## Worked exercise: searching crystals that contain indium for a given mean nearest-neighbour distance

Our target is a mean nearest-neighbour distance of 2.6808 Å, with a tolerance of 0.0300 Å. The candidates are 11 crystals that contain indium. We compute their mean nearest-neighbour distances one by one with PET-OMAD-S in UPET.

The mean atomic mass of each candidate is already known. It is listed below.

```
candidate	structure	mean atomic mass (u)
ScInGeSe4	I-4m2	78
AlGaInN3	C2/m	42
AlGaIn2N4	Cm	48
AlIn7N8	Pm	59
AlIn3Cu4O8	P2/m	47
In2TeC	R-3m	92
InB2SbN2	Cm	48
Al2GaInN4	Pm	37
Al2In3N5	Cm	47
InBSb2	P3m1	92
InAuSb2	P3m1	139
```

Earlier results for crystals that contain indium show a trend. Those with a higher mean atomic mass mostly have a larger mean nearest-neighbour distance. We use this to guide the choice.

A first calculation for InBSb2 yields a mean nearest-neighbour distance of 2.4264 Å.

The result falls short of the target. The next candidate should have a higher mean atomic mass. We take InAuSb2, whose mean atomic mass is 139 u, and obtain 2.6968 Å.

This is within the tolerance. So this crystal is the one we were looking for.